Which biaxial strain in the (001) plane gives SiGeN2O (Cm) a density of 3.67 g/cm³, within 0.02 g/cm³? We find out by calculation with LDA in Quantum ESPRESSO. Runs are available only at -1.5, 0, +1.5 and +3 %.

The starting point is 0 %. There the value is 3.83 g/cm³. So far the value is too high. We know that stretching a crystal usually lowers its density. The search therefore moves to +1.5 %. The result is 3.73 g/cm³. Fitting a straight line to the last two runs gives about +2.4 %. So the next run is at +3 %. It gives 3.64 g/cm³. The target of 3.67 g/cm³ is bracketed by +1.5 % and +3 %. There is no setting between these two. Neither result is within the tolerance. We report +3 % as closest, with 3.64 g/cm³. A straight line between the two results hits the target at roughly +2.5 %.

All runs so far are collected below in the order in which they were carried out.

| strain (%) | density (g/cm³) |
|---|---|
| 0 | 3.83 |
| 1.5 | 3.73 |
| 3 | 3.64 |